We search 9 crystals of space group P3m1 for a basal-plane phonon-limited resistivity at 300 K of 39.45 μΩ cm, within 0.80 μΩ cm, calculating one candidate after another with PBEsol as implemented in the unnamed code.

The table below summarizes what earlier calculations give for the Drude plasma energy of each candidate.

```
candidate  Drude plasma energy (eV)
NiRhRu2                        6.50
TiNbB                          3.47
HfNbN                          2.61
AlCu                           6.91
TiTa3N2                        5.21
Pt2RhIr                        6.70
Ta3NbN2                        5.97
Cu2AgIr                        6.81
Ag2RhIr                        5.71
```

For crystals of space group P3m1, a higher Drude plasma energy has mostly gone along with a lower basal-plane phonon-limited resistivity at 300 K in earlier results. That trend guides which candidate to try.

Our first calculation, for Pt2RhIr, yields 10.94 μΩ cm.

The value falls short, so we move to TiNbB, with a lower Drude plasma energy of 3.47 eV, and obtain 28.01 μΩ cm.

That is too low, so we turn to a crystal with a lower Drude plasma energy: HfNbN, whose Drude plasma energy is 2.61 eV. It gives 39.07 μΩ cm.

It therefore matches the target of 39.45 μΩ cm, and the search is complete.